## Search over pressure for the target volume per atom of Ru (hcp)

This search looks for the pressure at which the volume per atom of Ru (hcp) comes to 13.525 Å³, within 0.006 Å³, using EAM in LAMMPS 22 Jul 2025. For this question, the workflow performs runs at 0, 1.5, 3 and 4.5 GPa and at no intermediate setting.

The first run, at 0 GPa, gives 13.581 Å³. The current result is too high, and pressure lowers the volume per atom. The next run therefore uses 3 GPa and yields 13.491 Å³. A straight line through the two latest results meets the target near 1.9 GPa, so the next run uses 1.5 GPa and returns 13.528 Å³. This value falls within the tolerance, and the search concludes.